The question is at which shear strain between [100] and [010] the mean nearest-neighbour distance of Rb2NiTe2 (Immm) reaches 3.0030 Å, within 0.0005 Å. Calculations with PBE in the unnamed plane-wave code answer it. Runs are available only at 0, +1.5, +3 and +4.5 %.

The first run, at 0 %, gives 3.0141 Å. The starting setting was the most extreme one available. Its value exceeded the target. Settings on the far side do not exist, so the search moved the other way. With +1.5 %, the value is 3.0111 Å. A straight line through the last two runs reaches the target at about +5.5 %. The nearest available setting is +4.5 %. It gives 3.0032 Å. The search finished after three runs. The last result is within the tolerance.